Our task is to find the strain along [0001] under uniaxial stress for which the band gap of WSe2 (P6_3/mmc) comes to 0.853 eV, allowing a deviation of 0.009 eV. The calculations are done with PBE+D3(BJ) in GPAW 26.7.0. Keep in mind that the search is limited to the settings -3.6, -2.4, -1.2 and 0 %, because runs can only be carried out at these.

A first run at -3.6 % returns 0.674 eV. We started at the edge of the range of settings. That result was too low, which left only the settings on one side as candidates. Of these, -1.2 % came next, with a result of 0.793 eV. Drawing a straight line through the last two results, we expect the target near 0.0 %. We take the closest setting we can, 0 %, and get 0.854 eV. That is close enough to the target of 0.853 eV, and no further runs were needed. In total the search took three runs.